This section determines, by PBE calculations in VASP, the biaxial strain in the (110) plane for which the mean nearest-neighbour distance of Eu3FeO (Pm-3m) is 2.6217 Å, within 0.0030 Å. Runs are restricted to the settings -3, -2, -1 and 0 %.

A first calculation at 0 % gives a value of 2.6744 Å.

At this stage the result was too high. It is known that stretching a crystal usually moves its atoms apart. Accordingly, the search moved to −1 %, where the calculated value was 2.6562 Å.

A straight line through the last two runs reaches the target at about −2.9 %. The nearest available setting, −3 %, gives 2.6237 Å.

This result lies within the tolerance, and the search ended.